# Screening of crystals that contain selenium for a given band gap

Candidates are taken from 14 crystals that contain selenium and calculated one by one with GPAW at the PBE level, until one has a band gap within 0.06 eV of 0.77 eV.

Values of the formation energy, known from earlier calculations, are:

| candidate | structure | formation energy (eV/atom) |
|---|---|---|
| Hg2TeSe | Fmmm | 0.079 |
| Zn2SeS | Pmc2_1 | −0.757 |
| GaCuSe2 | P4/mmm | −0.247 |
| GaInCdSe4 | I-4 | −0.610 |
| ZnCd3Se4 | Cm | −0.636 |
| Ni5CuSe6 | R-3 | −0.207 |
| Pb8Te3Se3S2 | Pm | −0.395 |
| Ga4TeSe2S | Cm | −0.394 |
| MnCdSe2 | I4_1/amd | −0.394 |
| Cd3SeS2 | P3m1 | −0.643 |
| CdAu2GeSe4 | I-42m | −0.202 |
| CdHgTeSe | R3m | −0.378 |
| Be2TeSe | Cm | −0.558 |
| Zn4TeSe3 | P-43m | −0.634 |

Trend used for selection, valid for crystals that contain selenium: a higher formation energy usually goes with a smaller band gap, according to earlier results.

First calculated: Zn4TeSe3, with a band gap of 0.98 eV.

The value is too high. Be2TeSe, whose formation energy is higher at −0.558 eV/atom, is calculated next and gives 2.16 eV.

Be2TeSe does not follow the rule of thumb: its result lies further from the target. Formation energy alone does not determine the outcome. Since the value is above the target, CdAu2GeSe4 is chosen for its higher formation energy (−0.202 eV/atom). Result: 0.00 eV.

A straight line through the last two results puts the target at a formation energy of about −0.329 eV/atom. Of the candidates left, CdHgTeSe comes nearest, at −0.378 eV/atom, and it gives 0.00 eV.

Since the value is below the target, Ga4TeSe2S is chosen for its lower formation energy (−0.394 eV/atom). Result: 0.61 eV.

Too low. Next candidate with a lower formation energy: Pb8Te3Se3S2 (−0.395 eV/atom), result 0.73 eV.

This is the crystal being searched for, and the search ends.